Screening crystals that contain carbon for shear modulus

The task is to find a crystal with a shear modulus of 44.04 GPa, within 5.00 GPa, among 9 crystals that contain carbon. The shear modulus of each candidate is computed separately with PET-MAD-S 1.6 in UPET 0.3.1.

The formation energy of each candidate is known from earlier calculations and is listed below.

```
candidate        formation energy (eV/atom)
Si5Ge4PbC2 (Cm)                        0.33
YHfC2 (R-3m)                          −0.61
Ti4CN3 (Pmmm)                         −1.79
Si4Ge5Sn2C (Cm)                        0.24
ZrHf4C5 (Immm)                        −1.11
HfTi2CN2 (C2/m)                       −1.71
HfRuWC (P-6m2)                        −0.30
Si9GeC4 (Cm)                           0.18
Hf4C3N (Pm-3m)                        −1.38
```

Earlier results for crystals that contain carbon show that those with a higher formation energy mostly have a lower shear modulus. This guides the choice of the next candidate.

1. Start with HfTi2CN2. The result is 160.67 GPa.
2. The result exceeds the target. We therefore choose Si4Ge5Sn2C, whose formation energy is higher (0.24 eV/atom), and obtain 43.57 GPa.

The condition is satisfied, and the search is complete after two runs.